Of 12 crystals that contain tin, one is sought whose minimum direct gap is 0.92 eV, within 0.07 eV. Runs use PBE in VASP, one candidate after another.

Earlier calculations give the mean nearest-neighbour distance of each candidate, as listed below.

| candidate | structure | mean nearest-neighbour distance (Å) |
|---|---|---|
| Cs2SnPbICl5 | Pmmm | 3.066 |
| MgCd2SnO4 | Amm2 | 2.078 |
| ZrSiSn2O8 | C2/m | 1.923 |
| GeSnO4 | P6_3mc | 1.768 |
| SnPb2SeS2 | Cm | 2.878 |
| ZnSnPb4Te6 | P-3m1 | 3.176 |
| Zr5SnN8 | F-43m | 2.142 |
| CdSn4Se4S | Imm2 | 2.766 |
| Cs2SnI6 | Fm-3m | 3.211 |
| MgCu2SnS4 | I-4 | 2.361 |
| Cs4SnO4 | C2/c | 2.424 |
| Si4SnC5 | Imm2 | 1.915 |

In earlier results for crystals that contain tin, the minimum direct gap was mostly smaller where the mean nearest-neighbour distance was larger. This rule, limited to crystals that contain tin, informs the selection.

The first candidate is MgCu2SnS4, with a minimum direct gap of 0.29 eV. Since the value is too low, Si4SnC5 is chosen for its smaller mean nearest-neighbour distance of 1.915 Å. Its result is 1.02 eV. On a linear estimate the target needs a mean nearest-neighbour distance of about 1.976 Å. Among the remaining candidates, ZrSiSn2O8 is closest at 1.923 Å. Its result is 2.15 eV. For ZrSiSn2O8, the result moved away from the target rather than towards it. Mean nearest-neighbour distance is therefore not the whole story. The search continues. Since the value is too high, Zr5SnN8 is chosen for its larger mean nearest-neighbour distance of 2.142 Å. Its result is 0.94 eV. The crystal matches the target of 0.92 eV, so no further crystals need checking.